Crystals that contain titanium: screening by density

Which of these 13 crystals that contain titanium reaches a density of 7.9 g/cm³ within 0.1 g/cm³? Running them in turn with MACE-MPA-0 in MACE 0.3.16.

Mean atomic mass for all candidates, known beforehand:

| candidate | mean atomic mass (u) |
|---|---|
| TiCo (CsCl type) | 53.4 |
| Ti2Ge2TeO (P4mm) | 64.1 |
| TiNi4As2 (P4_2/mnm) | 61.8 |
| TiTa2NbO8 (P-1) | 52.6 |
| Ti4C3N (R-3m) | 30.2 |
| TiGeO4 (Cmmm) | 30.7 |
| ZrHfTi2O8 (Cm) | 41.1 |
| Ti2GeSnO6 (P4/mmm) | 38.3 |
| TiAl5 (C2/m) | 30.5 |
| Ti3Mo (Fm-3m) | 59.9 |
| TiWN2 (R-3m) | 64.9 |
| Ti3C2N (P-3m1) | 30.3 |
| Ba3Ti2TaO9 (P4/mmm) | 55.5 |

For crystals that contain titanium, a higher mean atomic mass mostly goes with a higher density. That is from earlier results. We use it to pick the next candidate. First candidate: TiAl5. Density: 3.2 g/cm³. Too low a result points to a higher mean atomic mass, and TiWN2, at 64.9 u, is calculated next, yielding 10.9 g/cm³. Linear estimate for mean atomic mass: 51.5 u. TiTa2NbO8 is closest among those left, with 52.6 u. Value 7.4 g/cm³. Linear estimate: mean atomic mass near 54.4 u. Nearest remaining candidate is TiCo, at 53.4 u. Got 6.7 g/cm³. Result for TiCo went the wrong way. Mean atomic mass alone does not decide it. Continuing. Under target, so higher mean atomic mass next. Candidate TiNi4As2, mean atomic mass 61.8 u. Result: 7.8 g/cm³. This is the one. We stop here.